### Screening crystals that contain potassium for a chosen bulk modulus

Which of 10 crystals that contain potassium has a bulk modulus of 147 GPa, within 5 GPa? The bulk modulus is calculated with MACE-MPA-0 in MACE, one candidate at a time. The mean nearest-neighbour distance of the candidates, taken from earlier calculations, is listed below.

| candidate | structure | mean nearest-neighbour distance (Å) |
|---|---|---|
| K2La2BiSb | Imm2 | 3.36 |
| KHgSe | C2/m | 2.97 |
| KYSn2O6 | Fm-3m | 2.20 |
| KLiTa2S6 | Cmmm | 2.55 |
| KEuAl2Au2 | Cm | 2.82 |
| KLi2PS4 | I-42m | 2.32 |
| K3NbAg6P2S12 | I222 | 2.38 |
| RbK3SeS4 | R3m | 2.77 |
| KNaTaAsO6 | F-43m | 2.06 |
| KTl2Bi3S6 | C2/m | 2.96 |

In earlier results for crystals that contain potassium, mean nearest-neighbour distance and bulk modulus mostly move in opposite directions, a larger mean nearest-neighbour distance coming with lower values of bulk modulus. The next candidate is chosen accordingly.

1. The first candidate is KEuAl2Au2, with a bulk modulus of 36 GPa.
2. The value is too low, so KNaTaAsO6 is tried next for its smaller mean nearest-neighbour distance of 2.06 Å. It gives 171 GPa.
3. The last two results, joined by a straight line, suggest a mean nearest-neighbour distance of about 2.20 Å. Among the rest, KYSn2O6 (2.20 Å) is nearest. It gives 150 GPa.

Being close enough to 147 GPa, this crystal ends the search.